Calculations with r2SCAN+D3(BJ) in GPAW were run on one candidate at a time to find which of 10 sheets that contain indium had an effective electron mass of 0.33 mₑ, within 0.01 mₑ. Values of minimum direct gap for each candidate, taken from earlier calculations, were as follows.

| candidate | form | minimum direct gap (eV) |
|---|---|---|
| InSe | 4 layers | 1.80 |
| InS | 2 layers | 1.90 |
| GaIn3Te4 | 3 layers | 1.00 |
| Ga2In2Se3S | 2 layers | 1.67 |
| GaInS3 | single layer | 2.69 |
| Ga3InSe4 | 2 layers | 1.82 |
| In4Se3S | single layer | 2.14 |
| Ga3In3Te2Se4 | 2 layers | 1.47 |
| GaInS2 | single layer | 2.56 |
| GaIn3Se4 | 2 layers | 1.50 |

Candidates were picked using a trend seen in earlier results for sheets that contain indium, where those with a larger minimum direct gap mostly showed a larger effective electron mass.

For the first candidate, Ga3In3Te2Se4, the calculated effective electron mass was 0.16 mₑ. The value was too low. The search moved to a larger minimum direct gap with GaInS3 (2.69 eV), which gave 0.41 mₑ. A straight line through the last two results gave about 2.30 eV for the minimum direct gap at the target. The candidate left closest to this was In4Se3S, at 2.14 eV, and it gave 0.22 mₑ. A straight line through the last two results put the target at a minimum direct gap of about 2.46 eV. Of the remaining candidates, GaInS2 came nearest, with 2.56 eV, and it gave 0.23 mₑ. The search ended without a match. Based on the results so far and the rule that guided the search, the wanted crystal was expected to have a minimum direct gap between 2.56 eV and 2.69 eV, but none of the untried candidates fell in that range. The closest result was that of GaInS3, at 0.41 mₑ.